For SrFePbBiO6 (F-43m), we vary the pressure until the density matches 7.936 g/cm³ within 0.020 g/cm³. All runs use CHGNet 0.3.0 in the chgnet package. The available settings are limited to 0, 3, 6 and 9 GPa.

Our starting point is 0 GPa, with a result of 7.784 g/cm³. So far the result is too low. From physics, pressure raises the density. This points to 6 GPa, and the run gives 8.087 g/cm³. From a straight line through the two most recent runs, the target lies at roughly 3.0 GPa. At 3 GPa, the closest available setting, we find 7.944 g/cm³. The search therefore ends after three runs, since the result falls within the tolerance.